### Solution sheet: strain along [100] under uniaxial stress and the band gap of GeSnO4 (Cmmm)

The target is a band gap of 2.296 eV for GeSnO4 (Cmmm), within 0.007 eV. The setting to vary is the strain along [100] under uniaxial stress. Each run uses HSE06@PBE in GPAW. Before these calculations, the structures were relaxed with PBE. The available settings are 0, +0.5, +1 and +1.5 %, and no others.

Start at 0 %. The result is 2.345 eV. Run one used an end setting and came out too high. That leaves settings on one side only. Next is +0.5 %, which gives 2.310 eV.

The direction was right, but the step was too short. So we go on to +1 %. The result is 2.276 eV. No setting meets the target. The settings +0.5 % and +1 % are neighbours, and 2.296 eV lies between their results. Neither is close enough. The nearest is +0.5 %, which gives 2.310 eV. Linear interpolation puts the target at about +0.71 %.